The question for Cd2SeS (P3m1) is at which thickness of a film with (11-20) faces its electron affinity reaches 3.81 eV, within 0.02 eV. We answer it with LAK calculations in VASP. The crystal structures had been relaxed beforehand with PBEsol. Keep in mind that the calculations can only be done at 4.2, 6.3, 8.4 and 10.5 Å.

Starting point: 10.5 Å, which gives 4.02 eV. Too high at the very first setting, which was already at the edge of the range. So the search can only continue on one side, and 8.4 Å is the next stop. It returns 3.96 eV.

The step helped but did not reach the target, so the next run goes further, to 4.2 Å. It comes out at 3.60 eV. With the target somewhere between 4.2 Å and 8.4 Å, we pick 6.3 Å from that range. It comes out at 3.81 eV. That is inside the tolerance, so the search stops here after four runs.